Here's the question. We have 11 crystals of space group P4/mmm that contain phosphorus. Which one has a density of 5.13 g/cm³, within 0.08 g/cm³? We calculate the density with PBE in the unnamed plane-wave code, one candidate at a time.

The table lists the mean atomic mass for each candidate. We have those numbers already.

| candidate | mean atomic mass (u) |
|---|---|
| BP | 20.9 |
| Ga5InP6 | 54.1 |
| MoP | 63.5 |
| GeP2S4 | 37.5 |
| Ge3P4 | 48.8 |
| Sc2GaP3 | 42.1 |
| ScAlSbP3 | 47.8 |
| ScIn3SbP | 90.4 |
| Ga3InP4 | 56.0 |
| ScGa2AsP2 | 53.5 |
| Ti4BeP | 38.6 |

We look at earlier results for crystals of space group P4/mmm that contain phosphorus. Those with a higher mean atomic mass mostly show a higher density. So we choose with that in mind.

1. For GeP2S4, the density is 3.49 g/cm³. That's our starting point.
2. The value is too low, so we move to a higher mean atomic mass. We take MoP (63.5 u) and get 6.70 g/cm³.
3. Put a straight line through the last two results. It puts the target at a mean atomic mass of about 50.8 u. Of those left, Ge3P4 comes closest, at 48.8 u. It gives 4.41 g/cm³.
4. The straight line through the last two results hits the target near 53.4 u in mean atomic mass. Of the crystals left, ScGa2AsP2 is nearest, with 53.5 u. It comes out at 4.10 g/cm³.
5. The rule of thumb didn't hold for ScGa2AsP2. Its result is further from the target. The mean atomic mass alone doesn't decide it. We carry on. To raise the value, a candidate with a higher mean atomic mass was selected. Ga3InP4, with 56.0 u, gave 5.08 g/cm³.

That is within the tolerance of the target. So we have found it, after five runs.